The task: find the biaxial strain in the (001) plane at which ThLaW2B8 (Amm2) has a density of 10.281 g/cm³, give or take 0.020 g/cm³. Each trial is an r2SCAN+D3(BJ)-ATM+SOC calculation run in the unnamed code. Only the settings -1.5, -0.75, 0, +0.75 and +1.5 % are open to us, so we work with these.

At -0.75 %, the first calculation gives 10.153 g/cm³.

The value so far is too low. Since stretching a crystal usually lowers its density, the next setting should be -1.5 %. It gives 10.270 g/cm³.

That is within the tolerance of the target, so no further runs are needed.